**Finding the share of S replaced by Te that gives GaIn3Se3S (P3m1) a prescribed density**

The density of GaIn3Se3S (P3m1) is to be brought to 5.388 g/cm³, with a tolerance of 0.010 g/cm³, by varying the share of S replaced by Te. All values are obtained from PBE+D3(BJ) calculations in VASP. The settings at which a calculation may be performed are restricted to 0, 33.3, 66.7 and 100 %.

A starting value of 5.288 g/cm³ is obtained at 33.3 %.
A value below the target is obtained, and a second point is needed to see the trend. At 0 %, the result is 5.212 g/cm³.
If the last two points are joined by a straight line, the target is met at roughly 77 %. At 66.7 %, the nearest setting that can be used, the result is 5.385 g/cm³.
The result agrees with the target within the tolerance, so the search is stopped after three runs.